### LiF (wurtzite): biaxial strain in the (11-20) plane needed for a given band gap

Target: band gap of 7.606 eV for LiF (wurtzite), within 0.004 eV. Setting to vary: biaxial strain in the (11-20) plane. Calculations with PBEsol in VASP. Settings are limited to -2, -1, 0, +1 and +2 %. Other values cannot be run.

Initial setting +1 %. Got 7.564 eV.

Value too low so far. Direction unknown, so tried 0 %. Got 7.589 eV.

From a straight line through the last two results: about -0.7 %. Nearest setting, -1 %, gives 7.607 eV.

Close enough to 7.606 eV. Search done after three runs.